I want the biaxial strain in the (0001) plane at which SnPbSeS (R3m) has a mean nearest-neighbour distance of 2.9702 Å, to within 0.0010 Å. To find it, I run PET-MAD-S 1.6 calculations in UPET. The settings available to me are -1.6, -0.8, 0, +0.8 and +1.6 %, and nothing in between.

At -0.8 % I obtain 2.9637 Å. With the value too low, I use the fact that stretching a crystal usually moves its atoms apart and pick +0.8 % next. This gives 2.9782 Å. I draw a straight line through the last two results. It meets the target near -0.08 %, so I run at 0 %, the closest setting, and get 2.9709 Å. I am now within the tolerance of the target and stop after three runs.